# Selecting from crystals that contain boron by Debye temperature

The task: find, among 13 crystals that contain boron, a crystal whose Debye temperature equals 1061 K to within 20 K. PBEsol calculations in VASP handle one candidate at a time. The candidates and their known mean atomic masses:

| candidate | structure | mean atomic mass (u) |
|---|---|---|
| Hf3AlB8 | P6/mmm | 54.1 |
| Zr2VB6 | R-3m | 33.1 |
| Hf2VB6 | R-3m | 52.5 |
| BP | wurtzite | 20.9 |
| CaGeBH | P3m1 | 31.1 |
| Al2GaBN4 | Pmm2 | 23.8 |
| Sc2ZrB6 | R-3m | 27.3 |
| NbVBC | P3m1 | 41.7 |
| HfAlB4 | Pmmm | 41.5 |
| B12AsP | R3m | 16.8 |
| YZr3B8 | P6/mmm | 37.4 |
| TaNbB2 | P4/mmm | 73.9 |
| Ti2VB6 | R-3m | 23.5 |

To choose candidates, we use a trend from earlier results: among crystals that contain boron, a higher mean atomic mass mostly comes with a lower Debye temperature.

1. YZr3B8 comes first. Its Debye temperature is 918 K.
2. We need a lower mean atomic mass and take Sc2ZrB6, with 27.3 u. It returns 1053 K.

This meets the target 1061 K, so this crystal is the one we look for. The search ends after two runs.